Goal: find the biaxial strain in the (10-10) plane at which the density of AlNiCu (P3m1) reaches 6.738 g/cm³, within 0.010 g/cm³. Calculations with PBEsol in GPAW 26.7.0. We can compute at 0, +1.2, +2.4 and +3.6 %, and at no setting in between.

First run at 0 % gives 6.820 g/cm³. As stretching a crystal usually lowers its density, a value that is too high calls for a step toward +2.4 %. That run gives 6.655 g/cm³. Drawing a line through the last two results gives about +1.2 %. At +1.2 % the result is 6.738 g/cm³. This is within tolerance of the target, so the search ends.